The maximum zone-centre phonon frequency without LO shift of Ni (hcp) is to be brought to 329.4 cm⁻¹, within 2.0 cm⁻¹, by adjusting the biaxial strain in the (10-10) plane. All runs use PBEsol in VASP. Calculations are available only at the following settings: -3, -2, -1 and 0 %.

At 0 %, the initial calculation yields 305.2 cm⁻¹. An extreme setting was used for the first run, and the resulting value fell short of the target. The remaining settings all lie on one side of it. Of these, −1 % came next and gave 317.4 cm⁻¹.

From the last two runs, a linear estimate puts the target at approximately −2.0 %. The nearest setting that can be used is −2 %, which gives 328.7 cm⁻¹. This meets the target within the tolerance. The search concludes after three runs.